At which biaxial strain in the (001) plane does the volume per atom of GaAlSb2 (Cm) reach 23.23 Å³, within 0.05 Å³? Calculations with PET-OMAD-S in UPET answer this. Only the values -2, -1, 0, +1 and +2 % can be sampled in the calculations.

The starting point is +2 %. It gives 23.34 Å³. The last value was too high. It is known that stretching a crystal usually gives it more volume. This points to 0 % as the next setting. The run gave 22.84 Å³.

The target lies between the results at 0 % and +2 %. The next run is at +1 %, between the two. It gives 23.08 Å³. No setting meets the target. The settings +1 % and +2 % are neighbours, and the target of 23.23 Å³ lies between their results. Neither result is within the tolerance. The closest is +2 %, with 23.34 Å³. A straight line between the two results reaches the target at about +1.6 %.